Among 9 palladium vacancies in crystals that contain platinum, I looked for one with a defect formation energy of 1.05 eV (within 0.04 eV), calculating the candidates one after another with r2SCAN in the unnamed plane-wave code. Earlier calculations already give the maximum shift of a host atom for every candidate, as listed here:

| candidate | crystal structure | defect | max. shift of a host atom (Å) |
|---|---|---|---|
| PdPtSiGe | Pmc2_1 | Pd vacancy, cell of 31 atoms | 0.251 |
| NiPd2PtSi4 | Pm | Pd vacancy (next to 2 Pd, 2 Pt and 6 Si), cell of 31 atoms | 0.260 |
| FeNi4Pd2Pt | P4mm | Pd vacancy, cell of 31 atoms | 0.134 |
| PdPt3Si4 | Pm | Pd vacancy, cell of 31 atoms | 0.255 |
| Pd2Pt | P-3m1 | Pd vacancy (next to 9 Pd and 3 Pt), cell of 23 atoms | 0.066 |
| Pd2PtIrSi4 | Pm | Pd vacancy (next to 2 Pd, 2 Pt and 6 Si), cell of 31 atoms | 0.195 |
| Pd5PtSi3 | Amm2 | Pd vacancy (site 1 of 3), cell of 35 atoms | 0.220 |
| PdPt2 | I4/mmm | Pd vacancy, cell of 26 atoms | 0.066 |
| PdPt | P4/mmm | Pd vacancy, cell of 31 atoms | 0.100 |

Among palladium vacancies in crystals that contain platinum, earlier results indicate that a larger maximum shift of a host atom usually goes with a higher defect formation energy. That trend is used to guide the search.

First up is the Pd vacancy in PdPtSiGe, with a result of 1.67 eV.

As the result lies above the target, the search continues with the Pd vacancy in FeNi4Pd2Pt, where the maximum shift of a host atom is smaller at 0.134 Å, and obtains 1.34 eV.

The result is too high, so a crystal whose maximum shift of a host atom is smaller comes next. That is the Pd vacancy in Pd2Pt (0.066 Å), which gives 1.03 eV.

This crystal fits the requirement, so no further candidates need to be checked.